The task is to find, among 10 crystals that contain thorium, a crystal with a minimum optical phonon frequency of 62.6 cm⁻¹ to within 1.0 cm⁻¹. Each candidate is calculated in turn with r2SCAN in VASP 6.6.1.

The table below gives the volume per atom of each candidate, taken from earlier calculations.

\begin{tabular}{lrr}
\hline
candidate & structure & volume per atom (Å³) \\
\hline
ThBi2 & P4/nmm & 32.2 \\
Th2Ag & I4/mcm & 28.1 \\
ThHg2 & P6\_3/mmc & 26.0 \\
ThAu2 & P6/mmm & 22.7 \\
Th3Ge2 & P4/mbm & 26.6 \\
ThTc2Si2 & I4/mmm & 17.8 \\
ThPd2Si2 & I4/mmm & 17.9 \\
Th2Pd & I4/mcm & 26.7 \\
ThSn3 & Cu3Au type & 26.7 \\
Th2In & I4/mcm & 30.8 \\
\hline
\end{tabular}

For crystals that contain thorium, earlier results indicate that the minimum optical phonon frequency is mostly lower where the volume per atom is larger, and the search made use of this. The first candidate is ThHg2, whose minimum optical phonon frequency comes out as 57.8 cm⁻¹. To raise the result, we choose a crystal with a smaller volume per atom, ThAu2 at 22.7 Å³, which gives 63.0 cm⁻¹. Since this result lies within the tolerance, the crystal is the one sought, and no further candidates were needed.